Task: find which of 10 crystals that contain oxygen has a density of 6.301 g/cm³ within 0.100 g/cm³, calculating the density with PBE in VASP for one candidate at a time. Candidates with their known mean atomic mass:

```
candidate      structure  mean atomic mass (u)
Hg3WPb3Sb2O14       P321                  81.5
Cs2NaLiSiO4           P1                  43.1
HfNbSnO6            Imm2                  54.0
Ba3Zr2SnO9          Cmmm                  57.1
Mg5CdO6             P2/m                  27.5
La3ScCl4O4          I4mm                  55.6
Ca2CdGeO5           Pmm2                  38.4
AlSbO3              R-3c                  39.3
LaTiSO2           P4/mmm                  50.2
Li5TaO5             C2/m                  26.9
```

In earlier results for crystals that contain oxygen, mean atomic masses and densities mostly rise together, a higher mean atomic mass going with a higher density. This guides the choice.

For Li5TaO5, tried first, the density comes out at 4.486 g/cm³.

The result is too low. Cs2NaLiSiO4, with the higher mean atomic mass of 43.1 u, follows and gives 3.983 g/cm³.

The rule of thumb fails for Cs2NaLiSiO4: its result is further from the target. Mean atomic mass does not settle it, so the search continues. Since the value is too low, the next choice is Ba3Zr2SnO9, whose mean atomic mass is higher at 57.1 u. The result is 6.318 g/cm³.

The result meets 6.301 g/cm³ within the tolerance, and this crystal is the one looked for.